This section seeks, among 16 crystals of two elements, one whose maximum atomic spin moment is 3.7 μB within 0.1 μB. Each candidate is calculated in turn with PBE in SIESTA 5.4.2.

From earlier calculations, the density of states near the Fermi level is available for every candidate. These values appear in the table that follows.

```
candidate            DOS within 0.2 eV of the Fermi level (states/eV per atom)
Ni5Pt (P2/m)                                                               1.7
CoRu (Cmmm)                                                                1.6
MnO (rock salt)                                                            0.4
CrTe (NiAs type)                                                           1.2
Co3Ru (P-6m2)                                                              1.2
Mn2Pd (P-3m1)                                                              0.7
Co2Cu (I4/mcm)                                                             1.1
ScCo2 (cubic Laves)                                                        1.2
Co5Pd3 (P-6m2)                                                             1.1
ScFe5 (P6/mmm)                                                             0.9
NiAu (P4/mmm)                                                              1.3
Ni3Pd (P-6m2)                                                              2.1
Co3Cu5 (P-6m2)                                                             1.2
Ni2Pt (P-3m1)                                                              1.6
FePd (CsCl type)                                                           1.4
CoRh (R-3m)                                                                1.4
```

Among crystals of two elements, a higher density of states near the Fermi level has mostly gone with a smaller maximum atomic spin moment in earlier results, and the choice of candidates follows this.

1. Starting with ScFe5, the calculation gives 2.1 μB.
2. Too low a result points to a lower density of states near the Fermi level, and MnO, at 0.4 states/eV per atom, is calculated next, yielding 4.5 μB.
3. The last two results, joined by a straight line, point to a density of states near the Fermi level of about 0.6 states/eV per atom. With 0.7 states/eV per atom, Mn2Pd comes closest of the remaining candidates. Its result is 3.6 μB.

Since the result is close enough to the target of 3.7 μB, this is the crystal sought, found after three runs.